Searching crystals of space group Pmmm that contain platinum for a target formation energy

Using VASP with PBEsol, we go through 12 crystals of space group Pmmm that contain platinum, one at a time, to find a formation energy of -0.1218 eV/atom within 0.0200 eV/atom.

The table below lists the volume per atom for every candidate, taken from earlier calculations.

| candidate | volume per atom (Å³) |
|---|---|
| TiPtSi2 | 13.929 |
| CoNiPt2 | 12.873 |
| FeNiPdPt | 13.045 |
| Co3PtSi8 | 13.255 |
| Mn2GaPt | 13.542 |
| Co2PtRuSi8 | 13.837 |
| TiCoCuPt | 12.693 |
| MnCoPt2 | 13.325 |
| Fe3Ni7PdPt | 11.465 |
| Fe2NiPt | 12.162 |
| Al3CuPtRh | 15.923 |
| GaCuAgPt | 14.319 |

Among crystals of space group Pmmm that contain platinum, a larger volume per atom has mostly gone with a lower formation energy in earlier results, which helps us decide what to try.

The first candidate is Al3CuPtRh, with a formation energy of -0.4361 eV/atom.

Since the result is below the target, we pick a crystal with a smaller volume per atom, namely GaCuAgPt (14.319 Å³). It gives -0.2320 eV/atom.

From a straight line through the last two points, the target should sit at a volume per atom of about 13.453 Å³. Mn2GaPt, at 13.542 Å³, is the closest one left and gives -0.2407 eV/atom.

Against expectation, Mn2GaPt ends up further from the target. The volume per atom is only part of the picture, and the search continues. We need to go up, so we try a smaller volume per atom: CoNiPt2 at 12.873 Å³, which gives -0.0932 eV/atom.

Linear estimate from the last two results: a volume per atom of about 13.003 Å³. The nearest remaining candidate is FeNiPdPt, with 13.045 Å³, and it gives -0.1255 eV/atom.

With this result within the tolerance, we have found our crystal after five runs in total.